Setting the basal-plane lattice thermal conductivity at 300 K of ScGaN2 (R-3m) by pressure

Target: a basal-plane lattice thermal conductivity at 300 K of 21.9 W/(m K) for ScGaN2 (R-3m), within 0.5 W/(m K). Setting: pressure. Method: PBEsol in VASP. Runs can be done only at 0, 4, 8 and 16 GPa, and at no other settings.

The search opens with a run at 0 GPa. The result is 11.3 W/(m K).

Run one used an extreme setting, and its value was too low. That leaves settings on one side only, and 4 GPa comes next, giving 13.8 W/(m K).

The last two runs, joined by a straight line, suggest about 17.0 GPa. At 16 GPa, the nearest setting on offer, the result is 21.9 W/(m K).

That is within tolerance of the target, so the search stops here after three runs.